Which of 12 crystals of space group R-3m has an effective hole mass of 0.440 mₑ, within 0.050 mₑ? The effective hole mass is calculated for one candidate at a time, with PBEsol in SIESTA 5.4.2. The geometries were taken from an earlier relaxation with r2SCAN. Values of the band gap from earlier calculations are given below for all candidates.

| candidate | band gap (eV) |
|---|---|
| Mg3Zn2O5 | 2.9 |
| HfSiO4 | 1.6 |
| Mg6ZnO7 | 3.6 |
| HgPb3Se4 | 0.5 |
| ZrHfO4 | 3.4 |
| TaAgN2 | 0.8 |
| Y4InN5 | 0.6 |
| TaCuN2 | 0.5 |
| Ba2HgB2O6 | 1.8 |
| LiTaN2 | 1.3 |
| Sc4InN5 | 0.4 |
| K4CdAs2 | 0.6 |

Earlier results for crystals of space group R-3m show that those with a larger band gap mostly have a larger effective hole mass. This was used to guide the choice of candidates.

The search begins with Mg3Zn2O5, which gives 1.105 mₑ. The last value lies above the target. Moving to a smaller band gap, HfSiO4 (1.6 eV) is calculated, and 0.903 mₑ is obtained. Since the value is too high, a candidate with a smaller band gap is chosen. Y4InN5 (0.6 eV) gives 0.446 mₑ. The target of 0.440 mₑ is matched within the tolerance by this crystal, and the search was closed after three runs.